This section looks among 15 crystals that contain sulfur for one whose minimum direct gap lies within 0.10 eV of 0.73 eV. Each candidate was calculated in turn with PBE in GPAW 26.7.0. The crystal structures were relaxed beforehand with a different method, PBEsol. The search draws on the known mean atomic mass of each candidate, given in this table.

```
candidate          mean atomic mass (u)
Cd4Se3S (Pm)                         90
Cu6Hg3As4S12 (R3)                    67
Sr2SeS (P4/mmm)                      72
RbY2CuS4 (Cmcm)                      57
Mg3Se2S (I-4m2)                      44
K3NaS2O8 (P-3m1)                     24
Sn2S3 (Pnma)                         67
In2S3 (Cc)                           65
Mg2HgSeS2 (Imm2)                     65
Rb2S (P6_3/mmc)                      68
Pb6Te2Se3S (Pm)                     147
BeCdSeS (R3m)                        58
CsY2CuS4 (Cmcm)                      63
ZrSn3S8 (R-3m)                       59
Pb3Te2S (I4/mmm)                    151
```

Earlier results show a tendency among crystals that contain sulfur: a higher mean atomic mass mostly goes with a smaller minimum direct gap. This served as a guide for the choice.

I began with Sr2SeS, which gave 2.29 eV. This is too high, so I turned to a crystal with a higher mean atomic mass: Pb6Te2Se3S, whose mean atomic mass is 147 u. It gave 0.35 eV. The value was too low. Cd4Se3S has a lower mean atomic mass (90 u) and gave 0.72 eV. Its value matches the target of 0.73 eV within the tolerance, so this is the crystal I was looking for.